Finding the biaxial strain in the (0001) plane that gives Mg2ZnO3 (P-3m1) the desired band gap

The aim here is to find the biaxial strain in the (0001) plane at which the band gap of Mg2ZnO3 (P-3m1) reaches 3.008 eV within 0.009 eV, using PBEsol calculations in SIESTA. Runs are available at -0.75, 0, +0.75 and +1.5 % and at no other settings, which means the setting in question can only be one of these.

The first run, at 0 %, gives 3.066 eV.

This is too high, and since one run alone does not show which way to go, a second run is made at +0.75 %, giving 3.011 eV.

The result is within the tolerance of the target, which concludes the search.